Adjusting the biaxial strain in the (001) plane to reach a set effective hole mass in WMoSe2S2 (Pm)

Using PBE+D3(BJ) in the unnamed plane-wave code, we determined the biaxial strain in the (001) plane required for the effective hole mass of WMoSe2S2 (Pm) to equal 0.871 mₑ within 0.008 mₑ. Runs are available at -1, 0, +1 and +2 % and at no other settings.

We began at 0 %, which yielded 0.805 mₑ. The result lies below the target. To establish the trend, a second point was calculated at +1 %, giving 0.751 mₑ. A straight line through the last two points reaches the target at about -1.2 %. The nearest available setting is -1 %, which gave 0.871 mₑ. The result is within the tolerance, and no further runs were needed. In total the search took three runs.